At which pressure does the lattice parameter a of BaZrO3 (cubic perovskite) come to 4.20 Å, to within 0.01 Å? Calculations with PBEsol in VASP are used to answer this. Calculations are available only at the following settings: 0, 3, 6 and 12 GPa.

A first calculation at 3 GPa returns 4.17 Å.

So far the result is too low. It is known that pressure usually shortens the lattice parameters. The search therefore moves to 0 GPa, which yields 4.19 Å.

This is close enough to the target of 4.20 Å to satisfy the tolerance. The search therefore ends, having required two runs.